The aim is to find the biaxial strain in the (0001) plane at which the mean nearest-neighbour distance of WS2 (P6_3/mmc) reaches 2.404 Å, within 0.001 Å. This is determined from LDA calculations in Quantum ESPRESSO. The available settings are limited to 0, +1.2, +2.4 and +3.6 %.

A first run at 0 % yields 2.389 Å. The last result is too low. Given that stretching a crystal usually moves its atoms apart, the search moves to +2.4 %. This setting yields 2.404 Å. With 2.404 Å at +2.4 %, the target is reached. In total, two runs were needed.